### Tuning the minimum direct gap of W3MoTe2Se6 (Pm) by biaxial strain in the (001) plane

The question is which biaxial strain in the (001) plane brings the minimum direct gap of W3MoTe2Se6 (Pm) to 1.32 eV, within 0.01 eV. Each run uses HSE06@PBE in GPAW. The geometries come from an earlier relaxation with PBE+D3(BJ). Runs can be made at -2.4, -1.6, -0.8 and 0 % and at no other settings.

Run one: 0 %, with 1.41 eV.

The first run used the extreme setting and gave a value that is too high, so only settings on one side remain. The next is -0.8 %, which gives 1.35 eV.

Not far enough yet. Continuing to -1.6 % gives 1.32 eV.

This is within tolerance of the target, 1.32 eV, and the search ends after three runs.